## Adjusting pressure to set the minimum optical phonon frequency of IrSn2 (fluorite)

Objective: find the pressure at which the minimum optical phonon frequency of IrSn2 (fluorite) reaches 147.1 cm⁻¹ within 0.6 cm⁻¹. Each run is a PBEsol calculation in GPAW 26.7.0. Runs are available only at the following settings: 0, 1, 2 and 3 GPa.

The first run is made at 2 GPa and gives 151.6 cm⁻¹. This is above the target. One run does not show in which direction to move, so a second run is made at 3 GPa. It gives 154.3 cm⁻¹. From a linear estimate the target lies at about 0.3 GPa. At 0 GPa, the nearest available setting, the value is 145.9 cm⁻¹. With the target between the values at 0 GPa and 2 GPa, the setting 1 GPa is tried. It gives 148.8 cm⁻¹. Since the target of 147.1 cm⁻¹ lies between the results for the adjacent settings 0 GPa and 1 GPa, and neither is within the tolerance, the search stops here. Best result: 0 GPa, with 145.9 cm⁻¹. The straight line joining both results crosses the target at roughly 0.4 GPa.